**Setting the volume per atom of CoSi (P2_13) by varying the share of Si replaced by Al**

For CoSi (P2_13), we look for the share of Si replaced by Al that brings the volume per atom to 11.44 Å³, within 0.06 Å³. The runs are done with r2SCAN in the unnamed code. Runs can only be done at 0, 37.5, 50, 75 and 100 %. Nothing in between is available.

A first run at 37.5 % gives a value of 11.10 Å³. This is too low, and a single run does not show which way to go. A second run at 75 % gives 11.43 Å³. This lies within the tolerance, and the search ends.